**Na2OsO4 (P-62m): steering its density with the biaxial strain in the (0001) plane**

At which biaxial strain in the (0001) plane does the density of Na2OsO4 (P-62m) reach 5.904 g/cm³, to within 0.020 g/cm³? Calculations with MACE-MPA-0 in MACE 0.3.16 answer the question. The available runs cover -3.6, -2.4, -1.2 and 0 % and nothing in between.

The first run, at -1.2 %, gives 5.794 g/cm³. The value so far is too low. Since stretching a crystal usually lowers its density, the next setting to try is -2.4 %, which gives 5.910 g/cm³. With the target reached within the tolerance, no further runs are needed. In total the search took two runs.